### A worked search through crystals of three elements for a given entropy at 298 K

The question is which of 10 crystals of three elements has an entropy at 298 K of 42.1 J/(K·mol of atoms), within 1.0 J/(K·mol of atoms). It is answered by calculating the entropy at 298 K of the candidates one by one, with LDA in VASP 6.6.1. The table below gives the volume per atom for each candidate, as obtained in earlier calculations.

| candidate | volume per atom (Å³) |
|---|---|
| TiNbMo2 (Heusler) | 15.461 |
| B4As3N (P-43m) | 11.200 |
| Li2PdSb (F-43m) | 15.163 |
| Li2MgIn (Heusler) | 17.408 |
| SrCaTe2 (P4/mmm) | 32.679 |
| Ba2SeS (P4/mmm) | 32.556 |
| LiZnN (half-Heusler) | 9.189 |
| Sc2AsP (P4/mmm) | 18.493 |
| MgZnTe2 (P-4m2) | 29.747 |
| K4SeS (P4/mmm) | 32.860 |

The choice of candidates can be guided by earlier results for crystals of three elements. In those, the entropy at 298 K was mostly higher when the volume per atom was larger.

The calculation is first made for TiNbMo2, giving 30.2 J/(K·mol of atoms). This result is too low, so a crystal with a larger volume per atom is chosen next: MgZnTe2, whose volume per atom is 29.747 Å³. It gives 39.4 J/(K·mol of atoms). A larger volume per atom should bring the value up, so Ba2SeS is chosen, with 32.556 Å³. Its result is 42.0 J/(K·mol of atoms). The crystal that was sought has thus been found.